**Finding the pressure that gives FeGe2 (I4/mcm) a target maximum atomic spin moment**

At what pressure does FeGe2 (I4/mcm) reach a maximum atomic spin moment of 1.22 μB, to within 0.01 μB? Calculations with PBE in VASP can settle this. The crystal structures were relaxed beforehand with PBEsol, not with the method used for these values. The choice is limited to 0, 5, 10 and 20 GPa, so any answer has to be one of those.

The run at 0 GPa is the starting point, and it yields 1.31 μB.

Too high on the first try, and that try was already at one end of the range. So the remaining candidates all lie on one side, and the next run uses 5 GPa, giving 1.24 μB.

That step went the right way but not far enough, so the next run is further on, at 10 GPa. It gives 1.18 μB.

No setting hits the target. The neighbouring settings 5 GPa and 10 GPa give results on either side of 1.22 μB, but neither is within the tolerance. The closer one is 5 GPa, with 1.24 μB. A straight line between the two results reaches 1.22 μB at about 6.7 GPa.